Crystals that contain magnesium: a search on volume per atom

There are 10 crystals that contain magnesium to choose from. We want one whose volume per atom is 8.584 Å³, to within 0.600 Å³. The volume per atom is calculated for each candidate in turn, with VASP at the PBE+D4 level.

The table below gives the known mean atomic mass of each candidate.

| candidate | mean atomic mass (u) |
|---|---|
| MgAlInO4 (R3m) | 32.87 |
| MgO (rock salt) | 20.15 |
| MgCdS2 (P3m1) | 50.21 |
| MgI2 (CdI2 type) | 92.70 |
| Mg3ZnO4 (P4/mmm) | 25.29 |
| MgCl2 (CdI2 type) | 31.74 |
| Mg2BrCl3 (P3m1) | 39.14 |
| MgHgS2 (P3m1) | 72.25 |
| MgCdS2 (R3m) | 50.21 |
| Li2MgO2 (P-3m1) | 14.04 |

For crystals that contain magnesium, earlier results link mean atomic mass and volume per atom. A higher mean atomic mass usually means a larger volume per atom. The choice follows that link.

The first candidate is Mg3ZnO4. Its volume per atom comes out as 9.539 Å³. The result is above the target. The next candidate should have a lower mean atomic mass. We take MgO, whose mean atomic mass is 20.15 u, and get 9.380 Å³. Above target. The next choice is Li2MgO2, with a lower mean atomic mass of 14.04 u. Its result is 8.550 Å³. This is the crystal the search was after. It took three runs to find it.